At which biaxial strain in the (11-20) plane does AlAgO2 (P6_3/mmc) reach a minimum optical phonon frequency of 55.57 cm⁻¹, within 1.00 cm⁻¹? We answer that by running r2SCAN calculations in the unnamed plane-wave code. We can only run it at -1.5, -0.75, 0, +0.75 and +1.5 %, so those are the settings to pick from.

Starting at 0 %, we get 47.58 cm⁻¹. We're under the target. To see which way things go, we try -0.75 %, and that gives 42.20 cm⁻¹. The last change went the wrong way. On the other side, at +1.5 %, we get 55.05 cm⁻¹. This is close enough to 55.57 cm⁻¹, within the tolerance, so the search is done after three runs.